Data for CoPdSO (R3m): transverse strain against strain along [0001] under uniaxial stress

Sought: the strain along [0001] under uniaxial stress that gives CoPdSO (R3m) a transverse strain of 0.37 %, within 0.08 %. All runs were made with PET-OMat-S in UPET. No settings other than -2.4, -1.2, +1.2 and +2.4 % were considered in the calculations.

The search is started at +2.4 %, where -0.71 % is obtained. The next run used -1.2 %, which gave 0.38 %. This setting was chosen on the side indicated by physics, since a crystal that is stretched in one direction usually shrinks across it and the preceding value was too low. This value lies within the tolerance, so the search was concluded after two runs.